Which value of the strain along [001] under uniaxial stress brings FeCo2Pt (Cm) to the wanted volume per atom

My goal was a volume per atom of 12.51 Å³ for FeCo2Pt (Cm), within 0.01 Å³, by adjusting the strain along [001] under uniaxial stress. I did the calculations in VASP at the PBE level. Runs are possible only at -1.5, -0.75, 0, +0.75 and +1.5 %.

Starting at -0.75 %, I got a value of 12.46 Å³.

The value so far was too low. Since stretching a crystal usually gives it more volume, I knew which side to go to, and the next run at +0.75 % gave 12.55 Å³.

Following a straight line through the last two results, I expected the target near +0.08 %. So I tried 0 %, the nearest setting, and got 12.51 Å³.

That falls within the tolerance, so I did not need further runs. It took three runs in all.